The task is to find, among 15 films that contain oxygen, one whose electron affinity is 5.4 eV to within 0.2 eV. Each candidate is calculated separately with PBE in CP2K 2026.2. These calculations use structures that had already been relaxed with PBEsol. For each candidate the band gap is already known from earlier calculations:

| candidate | crystal structure | film | band gap (eV) |
|---|---|---|---|
| Ti2GeSnO8(010) | Immm | 9.8 Å | 0.90 |
| Au2O3(010) | Fdd2 | 12.8 Å | 0.23 |
| Mg3ZnO4(010) | C2/m | 6.0 Å | 1.47 |
| YNbO4(010) | C2/c | 5.5 Å | 4.08 |
| Mg3Zn2O5(110) | I4/mmm | 4.2 Å | 2.15 |
| LaY3O6(010) | Cm | 3.7 Å | 2.76 |
| GeSnO4(100) | Cmmm | 6.5 Å | 1.07 |
| LiAlO2(11-20) | R-3m | 8.4 Å | 3.55 |
| SrTiO3(100) | I4/mcm | 11.0 Å | 2.57 |
| KY2AgO4(010) | C2/m | 3.4 Å | 2.09 |
| ZrHfO4(001) | P2_1 | 15.7 Å | 2.38 |
| MgZnO2(010) | Cm | 8.2 Å | 2.13 |
| ZrTiO4(100) | Pmn2_1 | 3.9 Å | 4.24 |
| GaInO3(11-20) | R3c | 7.9 Å | 1.45 |
| Hf3SnO8(001) | Immm | 6.8 Å | 3.17 |

The choice is guided by earlier results for films that contain oxygen, in which a larger band gap mostly comes with a smaller electron affinity.

The first candidate is MgZnO2(010), with an electron affinity of 3.5 eV.

The result is below the target. We therefore turn to a crystal with a smaller band gap, namely Ti2GeSnO8(010) (0.90 eV), and obtain 6.5 eV.

From a straight line through the two latest results, we expect the target near a band gap of 1.35 eV. The nearest remaining candidate is GaInO3(11-20), with 1.45 eV, which gives 5.5 eV.

No further crystals need to be checked, since this one is within the tolerance of the target.